This section describes how I searched for the biaxial strain in the (0001) plane at which the density of Li2TaNbO6 (R3) equals 5.777 g/cm³ within 0.009 g/cm³, with calculations at the PBE level in SIESTA 5.4.2. Only 0, +0.75, +1.5 and +2.25 % can be used as settings.

At 0 %, the first calculation yields 5.835 g/cm³.
I found the value to be too high. As stretching a crystal usually lowers its density, the next setting to try was +1.5 %, and it gave 5.710 g/cm³.
A linear estimate from the last two points gives about +0.70 %, so I chose the nearest available setting, +0.75 %. This yields 5.771 g/cm³.
This is within the tolerance of the target, so I stopped the search here.